Calculations with PBE, run in VASP, are used here to find the biaxial strain in the (100) plane that brings the strain normal to the plane of Zr3S4 (Cmmm) to 1.39 % within 0.30 %. Not every setting is open to calculation. Runs can be carried out at -3, -1.5, +1.5 and +3 % only.

The search opens at -3 %, with a result of 3.02 %.

The result so far is too high, and physics points the way: a crystal that is stretched in a plane usually gets thinner across it. Moving accordingly to -1.5 % gives 1.50 %.

That is within the tolerance, so the search ends after two runs.